The question is at which biaxial strain in the (001) plane the volume per atom of CsCdF3 (cubic perovskite) reaches 17.478 Å³, within 0.050 Å³. We answer it with PBEsol calculations in GPAW 26.7.0. For this question, the choice is limited to -2, -1, 0, +1 and +2 %, since those are the only settings at which runs are possible.

The first run, at 0 %, gives 17.711 Å³. The current value is too high, and stretching a crystal usually gives it more volume. This points to -1 % as the next setting. The run gives 17.485 Å³. That meets the target within the tolerance, which ends the search after two runs.